This section follows a search for the share of S replaced by Te that gives Cd6SeS5 (Cm) a lattice parameter a of 15.33 Å, within 0.07 Å, the lattice parameter a being calculated with PBEsol in VASP 6.6.1. It should be kept in mind that the available settings are restricted to 0, 20, 60, 80 and 100 %, and no calculation can be performed between or beyond them.

At 100 %, the starting point, the result is 16.82 Å.
The search began at an end of the available settings, where the result proved too high. With every remaining option on the opposite side, the natural next step was 60 %, and it produced 16.25 Å.
The direction was right but the step too small, so the next run is made further on, at 20 %, and gives 15.62 Å.
Drawing a straight line through the last two points, one expects the target near 2 %. The run at 0 %, the nearest setting to this, yields 15.34 Å.
That is close enough to 15.33 Å, so no further run is needed.

For reference, the table below lists every run discussed so far, arranged in the sequence in which each was made.

| share replaced (%) | a (Å) |
|---|---|
| 100 | 16.82 |
| 60 | 16.25 |
| 20 | 15.62 |
| 0 | 15.34 |